For NiPtSi2 (Pm), find the share of Ni replaced by Pd that gives a lattice parameter c of 12.01 Å, within 0.02 Å. Method RPBE, program SIESTA 5.4.2. Choice of setting is restricted to 0, 25, 50, 75 and 100 %.

The first setting, 50 %, gives 12.09 Å. Above target, direction unknown. Second run at 0 %: 11.88 Å. A straight line through the last two results points to about 31 %. 25 % is the nearest setting and gives 12.01 Å. That meets the target of 12.01 Å within tolerance after three runs. Search complete.